# Determination of the biaxial strain in the (001) plane that yields a target minimum direct gap in TlAgI2 (I4/mcm)

Using VASP at the mBJ level, we search for the biaxial strain in the (001) plane at which the minimum direct gap of TlAgI2 (I4/mcm) equals 2.020 eV within 0.005 eV. Structural relaxation preceded the present calculations and was carried out with PBEsol. Calculations could be carried out only at -1, -0.5, 0, +0.5 and +1 %.

We begin at +1 %, which gives 1.947 eV. A result that is too low at the outermost setting leaves only one direction open. The subsequent run therefore used +0.5 %, for which the value was 1.970 eV. From a linear estimate through the last two points, the target is expected near -0.59 %. We therefore run at -0.5 %, the closest available setting, and obtain 2.017 eV. This falls within the tolerance, and the search is accordingly concluded.